Screening crystals that contain silicon by mean nearest-neighbour distance: a guide for beginners

This search asks which of 10 crystals that contain silicon reaches a mean nearest-neighbour distance of 2.47 Å, with a tolerance of 0.03 Å. The calculations use PBEsol in VASP 6.6.1 and treat the candidates one by one. Before calculating anything, we collect the known mean atomic mass of every candidate in a table.

| candidate | structure | mean atomic mass (u) |
|---|---|---|
| ZrNi2PtSi4 | Pm | 64.5 |
| Mg2Cd2SiGeO8 | Imm2 | 35.9 |
| MgSiAs2O8 | Amm2 | 27.5 |
| Ba3SrSi4N8 | Cm | 45.3 |
| Pd3W2MoSi3 | I4mm | 96.3 |
| SiGe2Pb | Pmm2 | 95.1 |
| W2MoSi4Ge2 | Fmm2 | 80.1 |
| Ti3NbSi8 | C222 | 38.4 |
| Ru2SiGe | Pmc2_1 | 75.7 |
| LuYNi4Si4 | C2/m | 61.1 |

We can let earlier results guide the search. Among crystals that contain silicon, those with a higher mean atomic mass have mostly also shown a larger mean nearest-neighbour distance.

To get started, we calculate MgSiAs2O8 and obtain 1.73 Å.

This is too low, so we next try a crystal with a higher mean atomic mass: Ru2SiGe, whose mean atomic mass is 75.7 u. It gives 2.46 Å.

That is close enough to 2.47 Å, which makes this crystal the one we wanted. We needed two runs to find it.